The task: find one of 12 crystals of four elements whose mean nearest-neighbour distance is 1.99 Å, within 0.03 Å. We calculate candidates one by one with PET-OMat-S in UPET 0.3.1. The mean atomic mass of every candidate is already known. The table lists it.

```
candidate,structure,mean atomic mass (u)
NiPtRuSi6,Imm2,58.15
Co3Si2SeS,R3m,49.14
LiInAuSn,F-43m,109.36
CsZn4AsN2,P4/mmm,62.17
ScAl2Ga2N5,C2/m,30.84
Ta3NbW2C6,P-62m,89.63
In8TeSeS6,Cm,82.34
SrLaPd4Ge4,Pmmn,94.27
CrMo2Si2N5,R3m,37.01
Al2GaPN2,P2_1,30.45
TiSn3Se4S4,R3m,70.68
BaPd2SbN,P4mm,97.19
```

The choice follows a trend from earlier results for crystals of four elements: a higher mean atomic mass mostly comes with a larger mean nearest-neighbour distance. SrLaPd4Ge4 goes first. It gives 2.71 Å. We need a lower value, so we move to a lower mean atomic mass. ScAl2Ga2N5 has 30.84 u and gives 2.06 Å. Above the target. Next comes Al2GaPN2, with a lower mean atomic mass of 30.45 u. It gives 2.00 Å. Al2GaPN2 gives 2.00 Å, which meets the target of 1.99 Å. We stop after three runs.